### Locating a target lattice parameter c for NbN (WC type) by varying the pressure

We seek the pressure at which NbN (WC type) attains a lattice parameter c of 2.876 Å, within 0.001 Å, using PBE calculations in SIESTA 5.4.2. Calculations are, however, available only at 0, 1.5, 3 and 4.5 GPa, so the answer must be drawn from these settings alone.

A first calculation at 4.5 GPa produces 2.872 Å. 3 GPa is the setting taken next. The reasoning is straightforward: the value is at present too low, and pressure usually shortens the lattice parameters. At 3 GPa the calculation gives 2.876 Å. The result lies within the tolerance, so no further runs are needed.